The task: find, among 8 crystals of space group P-3m1, one with a formation energy of -0.85 eV/atom, to within 0.10 eV/atom. Each candidate is calculated separately with PBE in VASP.

Earlier calculations give the mean nearest-neighbour distance of each candidate:

<table>
<tr><th>candidate</th><th>mean nearest-neighbour distance (Å)</th></tr>
<tr><td>TaAl5</td><td>2.836</td></tr>
<tr><td>Ba3MgNb2O9</td><td>2.181</td></tr>
<tr><td>SnPb2Se3</td><td>3.072</td></tr>
<tr><td>ScAl2Ru3</td><td>2.618</td></tr>
<tr><td>FePt2</td><td>2.650</td></tr>
<tr><td>ScGaAu2S4</td><td>2.356</td></tr>
<tr><td>La2YSc3O9</td><td>2.141</td></tr>
<tr><td>Nb8CN7</td><td>2.209</td></tr>
</table>

In crystals of space group P-3m1, mean nearest-neighbour distance and formation energy mostly rise together: a larger mean nearest-neighbour distance goes with a higher formation energy. Earlier results show this, and we use it here. The search begins with SnPb2Se3, which gives -0.52 eV/atom. This is too high. So the next crystal should have a smaller mean nearest-neighbour distance. We take TaAl5, with mean nearest-neighbour distance 2.836 Å. It gives -0.02 eV/atom. TaAl5 breaks the rule of thumb. Its result moved away from the target. Clearly mean nearest-neighbour distance is not the only factor. We go on. Since the result is too high, we choose a crystal with a smaller mean nearest-neighbour distance. This is ScAl2Ru3, at 2.618 Å. Its result is -0.59 eV/atom. The result is above the target. Next: a crystal with a smaller mean nearest-neighbour distance, namely ScGaAu2S4 (2.356 Å). Result: -0.79 eV/atom. This is the crystal we wanted. It took four runs.